Selection from crystals of space group P4/mmm by Debye temperature

This search targets a Debye temperature of 619.94 K, within 20.00 K, among 9 crystals of space group P4/mmm. Each candidate is calculated separately with PBEsol in the unnamed code. Earlier calculations give the mean nearest-neighbour distance of each candidate:

```
candidate  mean nearest-neighbour distance (Å)
TiAg3                                   2.8203
AlCu2W                                  2.5462
Sr2TiNbO6                               2.1214
NbCu2Ir                                 2.6203
NiAgIr2                                 2.6498
TiAl5Co                                 2.5096
NbAl2Ir                                 2.7542
In2TeSe                                 2.9967
Cu2PtW                                  2.6572
```

Prior data on crystals of space group P4/mmm link a larger mean nearest-neighbour distance with a lower Debye temperature in most cases. This relation directs the search. First, NbAl2Ir is calculated, yielding 383.02 K. This is too low, so a crystal with a smaller mean nearest-neighbour distance follows: TiAl5Co, with 2.5096 Å. It gives 610.64 K. With the target of 619.94 K met, this crystal is the one sought, found after two runs.